The task is to locate the strain along [1-100] under uniaxial stress at which LiBC (P6_3/mmc) reaches a mean nearest-neighbour distance of 1.8385 Å, with a tolerance of 0.0003 Å. Calculations were done with PBEsol in Quantum ESPRESSO. Runs are available only at -0.5, 0, +0.5 and +1 %.

Run 1 was made at 0 % and gave 1.8370 Å.

The value so far is too low. Since stretching a crystal usually moves its atoms apart, the next run moves to +1 %, which gives 1.8386 Å.

The result meets the target (1.8385 Å) within tolerance. Search complete.

An exact value of 1.8385 Å would correspond to roughly +0.938 %, interpolated between runs.